Using r2SCAN in VASP, we look for the strain along [001] under uniaxial stress that brings the band gap of AlGaIn2Sb4 (P-4m2) to 0.34 eV, within 0.01 eV. Keep in mind that the settings are fixed in advance. Only 0, +1, +2 and +3 % can be used.

We start at +1 %. This gives 0.39 eV. We are above the target, but one run cannot tell us the direction. A second run at +2 % gives 0.34 eV. With this result close enough to 0.34 eV, the search ends after two runs.